Screening of crystals that contain gallium by effective electron mass

The question is which of 12 crystals that contain gallium has an effective electron mass of 0.47 mₑ, within 0.02 mₑ. Candidates were calculated one after another with revTPSS using VASP. For each candidate, the minimum direct gap is known from previous calculations and is shown in the table below.

| candidate | minimum direct gap (eV) |
|---|---|
| Al2Ga2InSb5 (Cm) | 0.6 |
| MgGaInO4 (R3m) | 2.2 |
| Al2GaN3 (I4/mmm) | 3.5 |
| Ga2CS (P3m1) | 1.4 |
| ScGaIn2N4 (Cm) | 0.8 |
| AlGaCu2O4 (P-3m1) | 2.1 |
| AlGa2InO6 (R3) | 2.8 |
| GaP (zinc blende) | 2.0 |
| AlGaIn2P4 (I-4) | 1.6 |
| YAlGaN3 (Imm2) | 1.4 |
| AlGa4As5 (I-4) | 1.0 |
| Y2AlGa3N6 (Cm) | 1.8 |

In the search, use was made of the tendency, seen in earlier results for crystals that contain gallium, of a larger minimum direct gap to go mostly with a larger effective electron mass. For GaP, the first candidate, the calculation gave 0.30 mₑ. Too low a result led to the choice of a crystal with a larger minimum direct gap, namely Al2GaN3 (3.5 eV), which yielded 0.46 mₑ. Since the result corresponds to the target of 0.47 mₑ, this crystal was taken as the one sought.